Target: a density of 5.10 g/cm³ for LiAlO2 (R-3m), within 0.08 g/cm³. The setting varied is share of Al replaced by Ga, and the density is calculated with PBEsol using the unnamed plane-wave code. Runs are available only at 0, 33.3, 66.7 and 100 %.

First, at 0 %: 3.40 g/cm³.
Too low at the extreme setting means every candidate left lies on one side of it. The next run uses 33.3 % and returns 4.00 g/cm³.
The next setting comes from a straight line through the last two runs, which hits the target at roughly 94 %. Nearest available is 100 %, with 5.10 g/cm³.
The result meets the target (5.10 g/cm³) within tolerance. Search complete.

Each run discussed so far appears in the following table, listed in the order it was made.

```json
[
  {"share replaced (%)": 0, "density (g/cm³)": 3.40},
  {"share replaced (%)": 33.3, "density (g/cm³)": 4.00},
  {"share replaced (%)": 100, "density (g/cm³)": 5.10}
]
```